Which of 8 crystals that contain bromine has a maximum zone-centre phonon frequency without LO shift of 224.54 cm⁻¹, within 4.00 cm⁻¹? To answer this, the maximum zone-centre phonon frequency without LO shift is computed with LDA, using VASP 6.6.1, for one candidate at a time. From earlier calculations, the volume per atom is known for every candidate. The values are shown below.

| candidate | structure | volume per atom (Å³) |
|---|---|---|
| Cd2IBr3 | P-6m2 | 34.157 |
| Zn2AsBr | R3m | 23.616 |
| Cd2AsBr | R3m | 29.056 |
| MgSn2Br6 | P-31m | 29.436 |
| KPbIBrCl | Pmmm | 39.390 |
| Mg2AsBr | R3m | 27.293 |
| Cs2Nb2I3Br3 | Amm2 | 32.399 |
| Mg2IBr3 | P-6m2 | 31.183 |

Earlier results for crystals that contain bromine show that those with a larger volume per atom mostly have a lower maximum zone-centre phonon frequency without LO shift. This guides the choice of candidates.

The first candidate is Cd2IBr3, whose maximum zone-centre phonon frequency without LO shift comes out as 196.28 cm⁻¹. This is too low, so the next candidate should have a smaller volume per atom: Mg2IBr3, with 31.183 Å³. It gives 297.92 cm⁻¹. From the last two results, a linear estimate puts the target at a volume per atom of about 33.330 Å³. The best match among the remaining candidates is Cs2Nb2I3Br3, with 32.399 Å³. It gives 293.64 cm⁻¹. The interval from 32.399 Å³ to 34.157 Å³ is where, according to the results and the guiding rule, the volume per atom of the wanted crystal should lie. None of the candidates not yet computed falls inside it, and the search therefore ended without a result. Its closest approach was Cd2IBr3, at 196.28 cm⁻¹.